At which strain along [111] under uniaxial stress does the band gap of LaAlO3 (cubic perovskite) reach 3.38 eV, within 0.02 eV? Calculations with LDA in FLEUR answer this. Geometries come from a prior relaxation with PBEsol. No settings other than -4.5, -3, -1.5 and 0 % are available for runs.

The first run, at 0 %, gives 3.44 eV.
Because the first run, at the end of the range, already came out too high, the search moves to the remaining side and continues with -1.5 %: 3.41 eV.
Taking the last two runs as a straight line, the target falls at about -3.0 %. The closest setting available, -3 %, yields 3.33 eV.
Between the neighbouring settings -3 % and -1.5 % the result passes 3.38 eV without either coming within the tolerance. The nearest result is 3.41 eV, for -1.5 %. A straight line between the two gives the target at about -2.1 %.